## Finding the biaxial strain in the (111) plane that gives Cu3Pt (Cu3Au type) the wanted maximum zone-centre phonon frequency without LO shift

We seek the biaxial strain in the (111) plane at which Cu3Pt (Cu3Au type) attains a maximum zone-centre phonon frequency without LO shift of 198.18 cm⁻¹ to within 0.60 cm⁻¹, determining it through MEAM calculations in LAMMPS. Only the settings -0.75, 0, +0.75 and +1.5 % are accessible to the calculations, which restricts the comparison to these points.

The opening run is made at -0.75 % and returns 206.97 cm⁻¹. A value that is too high at the very end of the range leaves only the settings on one side to be tried, and the search accordingly moved to +0.75 %, where the result was 197.76 cm⁻¹.

As this result falls within the tolerance around the target of 198.18 cm⁻¹, the search stopped at this point. Interpolated between the runs, the setting for a value of precisely 198.18 cm⁻¹ is about +0.682 %.